Search for the pressure that gives SnAs (rock salt) the wanted Fermi velocity

At which pressure does the Fermi velocity of SnAs (rock salt) reach 15.806 ×10⁵ m/s, within 0.020 ×10⁵ m/s? This was determined with LDA calculations in ABINIT. Only the settings 0, 1, 2, 3 and 4 GPa were accessible in the calculations.

The search begins at 0 GPa, where the result is 15.313 ×10⁵ m/s.

At the outermost setting the value already fell short of the target, which leaves settings on one side only. Of these, 1 GPa is run next, with a result of 15.447 ×10⁵ m/s.

From a straight line through the two most recent results, the target should be met at roughly 3.7 GPa. At 4 GPa, the nearest available setting, the result is 15.797 ×10⁵ m/s.

The search stops at 4 GPa, which gives 15.797 ×10⁵ m/s and so meets the target.

Below, the complete set of runs described in this section is given in the sequence in which they were made.

```
pressure (GPa)  mean Fermi velocity (×10⁵ m/s)
0                                       15.313
1                                       15.447
4                                       15.797
```